This search looks for the pressure that gives Si4GeC3 (Pmm2) a lattice parameter a of 2.7762 Å, to within 0.0030 Å. Each run is a rev-vdW-DF2 calculation in VASP. Calculations are available only at 0, 2, 4, 6 and 8 GPa.

The first run, at 0 GPa, gives 2.8314 Å. The result so far was too high. Since pressure usually shortens the lattice parameters, the next run used 4 GPa. It gave 2.7942 Å. By a linear estimate, the target lies at about 5.9 GPa. The run is made at 6 GPa, the nearest possible setting. It yields 2.7778 Å. This is close enough to the target. The search took three runs in all.

The following table summarizes the runs. Their order is the order in which they were made.

| pressure (GPa) | a (Å) |
|---|---|
| 0 | 2.8314 |
| 4 | 2.7942 |
| 6 | 2.7778 |